Which of 11 crystals of space group P-6m2 that contain selenium has a formation energy of −0.4675 eV/atom, within 0.0200 eV/atom? Candidates are calculated one at a time with rev-vdW-DF2 in Quantum ESPRESSO. For all candidates the mean atomic mass is known in advance. The values are:

| candidate | mean atomic mass (u) |
|---|---|
| ZnPbSeS | 95.90 |
| In2SeS | 85.17 |
| TaReSe4 | 113.84 |
| TiMo3Se8 | 80.62 |
| HfW3Te2Se6 | 121.59 |
| ReWSe2S2 | 98.69 |
| NbTeSe | 99.83 |
| CdPbSe2 | 119.39 |
| Ga2SeS | 62.62 |
| Al2SeS | 41.25 |
| NbReSe2S2 | 83.53 |

Among crystals of space group P-6m2 that contain selenium, a higher mean atomic mass has mostly gone together with a higher formation energy in earlier results, and the choice was made accordingly.

Starting with TiMo3Se8, the calculated formation energy is −0.7796 eV/atom. The result is too low, so a crystal with a higher mean atomic mass is chosen next: CdPbSe2, with 119.39 u. It gives −0.2975 eV/atom. From the last two results, a linear estimate gives roughly 105.72 u for the mean atomic mass. The candidate left that comes nearest is NbTeSe (99.83 u). It gives −0.6437 eV/atom. A straight line through the last two results puts the target at a mean atomic mass of about 109.79 u. Of the candidates left, TaReSe4 comes nearest, with 113.84 u, and it gives −0.4703 eV/atom. With this result the search is complete: this crystal is the one required.